# Density of Ga5SbAs4 (Cm) as a function of strain along [010] under uniaxial stress

Calculations in VASP 6.6.1 with PBEsol are used here. They should find the strain along [010] under uniaxial stress at which Ga5SbAs4 (Cm) reaches a density of 5.29 g/cm³, within 0.01 g/cm³. Only a limited set of settings is available. It consists of 0, +1.5, +3 and +4.5 %.

First try: 0 %. This gives 5.38 g/cm³. Our value is too high. Because stretching a crystal usually lowers its density, the search moves toward +3 %. That run gives 5.29 g/cm³. This is close enough to 5.29 g/cm³. The answer is +3 %, with 5.29 g/cm³, after two runs.